At which pressure does the band gap of BaLa2TiO6 (R32) come to 2.216 eV, within 0.004 eV? Calculations with PBE in the unnamed plane-wave code are used to answer this. The available settings were limited to 0, 2, 4 and 8 GPa.

Starting at 0 GPa, the calculation gives 2.299 eV. With the first setting already at the limit of the range and its result too high, every remaining candidate lies on one side. Next in line is 4 GPa, with a result of 2.250 eV. From a linear estimate through the last two runs, the target lies near 6.8 GPa, so the next run is at 8 GPa, the closest setting available. It gives 2.218 eV. This is within the tolerance, and the search ends after three runs.

In the table below, the runs described so far are listed in the order in which they were carried out.

<table>
<tr><th>pressure (GPa)</th><th>band gap (eV)</th></tr>
<tr><td>0</td><td>2.299</td></tr>
<tr><td>4</td><td>2.250</td></tr>
<tr><td>8</td><td>2.218</td></tr>
</table>